### Finding the share of Mg replaced by Hg at which MgTe (zinc blende) reaches a given density

The task is to determine at which share of Mg replaced by Hg the density of MgTe (zinc blende) comes to 4.963 g/cm³ within 0.200 g/cm³. Each run is a PBEsol calculation in VASP. The setting cannot be varied freely here, because results can be obtained at 0, 25, 50, 75 and 100 % and at no other values.

We begin at 100 % and obtain 7.874 g/cm³. The value from the first run, made at an extreme setting, is too high. Because no setting lies further out on that side, the search must turn toward the others, and the next run, with 50 %, gives 5.867 g/cm³.

A linear estimate from the last two points puts the target at roughly 27 %, so the next run is at 25 %, the nearest setting we can use. It yields 4.832 g/cm³. The result lies within the tolerance, and the search for 4.963 g/cm³ is complete after three runs.

The following table brings the runs together in the order in which they were made, so the steps of the exercise can be followed at a glance.

```
share replaced (%)  density (g/cm³)
100                           7.874
50                            5.867
25                            4.832
```